Sought: the biaxial strain in the (110) plane at which GaP (zinc blende) has an in-plane stress of 3.56 GPa, within 0.40 GPa. Calculated with LDA in CP2K. No settings other than -2, -1, +1 and +2 % are available for runs.

The first run, at −2 %, gives −4.08 GPa. The current value is too low. It is known that more stretching needs more tensile stress. The next setting is therefore +1 %, giving 1.92 GPa. A linear estimate through the last two results gives about +1.8 %. Nearest available is +2 %: 3.73 GPa. That is close enough to the target, so the search stops here.